To find the biaxial strain in the (001) plane that brings the mean nearest-neighbour distance of Al2Ga3InN6 (Cm) to 1.952 Å (within 0.001 Å), I ran a series of PBE calculations with VASP 6.6.1. The choice is limited to -1.5, -0.75, 0, +0.75 and +1.5 %, so any answer has to be one of those.

A first calculation at -1.5 % comes out at 1.928 Å. At this point the result is too low. The physics helps here: stretching a crystal usually moves its atoms apart. So 0 % is the sensible next step, and it returns 1.940 Å. A straight line through the last two runs reaches the target at about +1.50 %. The nearest available setting is +1.5 %, which gives 1.952 Å. The result is within the tolerance around the target, which ends the search after three runs.